Looking among crystals of space group Pm that contain oxygen for one with a given shear modulus

Out of 11 crystals of space group Pm that contain oxygen, which one has a shear modulus of 86.8 GPa within 3.0 GPa? Candidates are calculated one at a time with PBEsol in the unnamed code to answer this. From earlier calculations, the formation energy of each candidate is already known:

| candidate | formation energy (eV/atom) |
|---|---|
| LaLuY2O6 | -3.54 |
| PdPt3TeO3 | -0.10 |
| GdY3Sc4O12 | -3.63 |
| Y2Au2SO3 | -1.94 |
| MgZnBi4O12 | -1.03 |
| ZrTi2Pb3O9 | -2.42 |
| HfGeSn2O8 | -2.09 |
| TaSbO5 | -2.06 |
| Li4Cd2SiGeO8 | -2.02 |
| Al2Cu2SO3 | -1.60 |
| ZrSi2GeO8 | -2.57 |

The choice of candidates is guided by earlier results for crystals of space group Pm that contain oxygen, in which a higher formation energy has mostly gone together with a lower shear modulus. Li4Cd2SiGeO8 was calculated first and gives a shear modulus of 37.5 GPa. As the result lies below the target, the search continues with LaLuY2O6, where the formation energy is lower at -3.54 eV/atom, and obtains 43.1 GPa. Being too low, this calls for a candidate with a formation energy that is lower. GdY3Sc4O12, at -3.63 eV/atom, gives 85.8 GPa. So GdY3Sc4O12 is the answer, giving 85.8 GPa, and the search needed three runs.